This memo records a search for the biaxial strain in the (0001) plane at which VC (WC type) reaches a maximum zone-centre phonon frequency without LO shift of 508.20 cm⁻¹, give or take 1.00 cm⁻¹. All runs use WC in SIESTA. I can run the calculation at -2, -1, 0, +1 and +2 % and at no other setting.

My first setting was 0 %, which gives 528.60 cm⁻¹.

That is too high, and one run does not tell me which direction to go, so I tried -2 % next. It gives 580.85 cm⁻¹.

The straight line through the last two results meets the target at about +0.8 %. At +1 %, the closest setting, the result is 508.14 cm⁻¹.

This value is acceptable, and I stopped the search.